Which of 11 crystals of space group Cm has a formation energy of -1.1202 eV/atom, within 0.0800 eV/atom? The formation energy is calculated with r2SCAN+D3(BJ) in the unnamed plane-wave code for one candidate at a time.

Previously calculated volumes per atom of the candidates are as follows.

\begin{tabular}{lr}
\hline
candidate & volume per atom (Å³) \\
\hline
Bi2Sb4Te9 & 33.5 \\
In3TeSeS & 31.2 \\
Li3AlGa2Se3S3 & 17.3 \\
AlGa2InO6 & 10.9 \\
GaCdCuS3 & 20.3 \\
Hf2Te3Se & 29.6 \\
ZrHfSn4Se4S8 & 23.8 \\
Ga2SeS & 23.0 \\
WMo2Te3Se3 & 22.8 \\
AlGaO3 & 9.9 \\
BiSb5Te9 & 33.1 \\
\hline
\end{tabular}

For crystals of space group Cm, earlier results indicate that volumes per atom and formation energies mostly rise together. Candidates are chosen accordingly.

First candidate: AlGa2InO6. Its formation energy is -2.2357 eV/atom. The value is too low. Ga2SeS, with a larger volume per atom of 23.0 Å³, comes next and gives -0.7548 eV/atom. From a straight line through the last two points, the target corresponds to a volume per atom of about 20.0 Å³. GaCdCuS3, at 20.3 Å³, comes nearest among those left and yields -0.7534 eV/atom. Against the rule of thumb, GaCdCuS3 lies further from the target. So volume per atom does not decide alone. The search goes on. A candidate with a smaller volume per atom should bring the value down. The next one is Li3AlGa2Se3S3, whose volume per atom is 17.3 Å³, and it gives -1.1080 eV/atom. This is the crystal that was sought. The search ends.